At which biaxial strain in the (001) plane does the volume per atom of Al2InAsP2 (I-4m2) come to 22.5 Å³, within 0.1 Å³? Calculations with PET-OMAD-S in UPET 0.3.1 answer this. The data set covers -3, -1.5, 0, +1.5 and +3 % and no intermediate settings.

The first run, at 0 %, gives 22.8 Å³.

So far the result is too high, and stretching a crystal usually gives it more volume. This points to -3 % as the next setting. It gives 22.1 Å³.

A straight line through the last two runs reaches the target at about -1.3 %. The nearest available setting is -1.5 %, which gives 22.5 Å³.

That result is close enough to 22.5 Å³, and the search stops after three runs.